This section seeks the biaxial strain in the (0001) plane at which Ge3Sn (P-3m1) attains a mean nearest-neighbour distance of 2.5342 Å, to within 0.0010 Å, using PBE as implemented in GPAW 26.7.0. Calculations are available only at -1.6, -0.8, 0, +0.8 and +1.6 %, so the answer can be given only in terms of these settings.

A first calculation at 0 % gives a value of 2.5396 Å. The value obtained so far is too high, and since stretching a crystal usually moves its atoms apart, the next run was placed at -1.6 %, which gave 2.5290 Å. From a straight line through the last two results, the target should be reached at about -0.82 %, and the run at the nearest available setting, -0.8 %, yields 2.5341 Å. With this value inside the tolerance, the search is complete, having taken three runs in total.